Finding the biaxial strain in the (001) plane that gives Nb2CrCN2 (Immm) the wanted maximum atomic spin moment

So here's the problem: for Nb2CrCN2 (Immm), what biaxial strain in the (001) plane gives a maximum atomic spin moment of 1.887 μB, to within 0.009 μB? We'll work it out with PBEsol calculations in Quantum ESPRESSO 7.5. The set of possible runs is limited to 0, +1.2, +2.4 and +3.6 %.

Starting at 0 %, the result is 1.819 μB.

So the opening run was at the edge of the range, and it gave too low a value. There is no room to go further out, which means every remaining candidate is on one side. We take +1.2 % next and get 1.861 μB.

A straight line through the last two results hits the target at roughly +1.9 %. The nearest setting to that is +2.4 %, which gives 1.905 μB.

The search stops with no setting found. The two neighbours +1.2 % and +2.4 % bracket the target, 1.887 μB, but both results are outside the tolerance. We report +2.4 % as the closest, at 1.905 μB, and note that a straight line between the two results reaches the target at about +1.9 %.

The runs from the steps above are collected in the table below, in order.

```
strain (%)  max. spin moment of an atom (μB)
0                                      1.819
1.2                                    1.861
2.4                                    1.905
```